This part asks at which thickness of a film with (110) faces the mean nearest-neighbour distance of Pt (fcc) comes to 2.741 Å, with a tolerance of 0.003 Å. To answer this, calculations were run with MACE-MPA-0 in MACE 0.3.16. No settings other than 4.2, 6.9, 9.7 and 12.5 Å can be used in the calculations.

The search starts at 6.9 Å, where the result is 2.701 Å.

Because the result is too low and the direction is not yet known, a second run is made at 12.5 Å. This gives 2.740 Å. The result is within the tolerance, so the search is complete after two runs.